Which strain along [1-100] under uniaxial stress gives La2O3 (P-3m1) the wanted transverse strain

At which strain along [1-100] under uniaxial stress does the transverse strain of La2O3 (P-3m1) reach 0.509 %, within 0.070 %? We answer this with LDA calculations in VASP. The available runs cover -1.5, -0.75, +0.75 and +1.5 % and no other settings.

At -0.75 %, the first calculation yields 0.332 %.

Because a crystal that is stretched in one direction usually shrinks across it, a result that is too low points to -1.5 % as the next setting. That run gives 0.674 %.

The target of 0.509 % lies between the results for -1.5 % and -0.75 %, which are neighbouring settings, but neither result falls within the tolerance. The closest is -1.5 %, with 0.674 %. A straight line between the two results reaches the target at about -1.14 %.